Among 8 crystals that contain niobium, one is sought whose density of states near the Fermi level equals 0.81 states/eV per atom within 0.02 states/eV per atom. The candidates are calculated one after the other with MS2 in VASP 6.6.1. The structures entering these calculations were taken from an earlier relaxation with r2SCAN. The table below lists the mean atomic mass of each candidate, which is already known.

```
candidate     structure  mean atomic mass (u)
ZrNb3C4            Pmmm                 52.25
Nb2Cd3As4         P-43m                 91.41
Zr2TiNbSi2C2       Pmm2                 50.43
Nb2Cd3P4          P-43m                 71.88
Zr3HfNbN5          Imm2                 61.51
Nb2Cd3Sb4         P-43m                112.23
Nb2Cd3Bi4         P-43m                151.00
Sr2NbPbO6         Fm-3m                 57.13
```

Earlier results for crystals that contain niobium show that those with a higher mean atomic mass mostly have a higher density of states near the Fermi level. This guides the choice of candidates.

1. The first crystal calculated is Nb2Cd3As4, with a result of 0.69 states/eV per atom.
2. The value is too low. Taking Nb2Cd3Sb4 next, whose mean atomic mass is 112.23 u and thus higher, gives 0.77 states/eV per atom.
3. Since the value is too low, a candidate with a higher mean atomic mass is chosen, namely Nb2Cd3Bi4 (151.00 u). The calculation gives 0.80 states/eV per atom.

This lies within the tolerance, and the crystal is accordingly the one sought.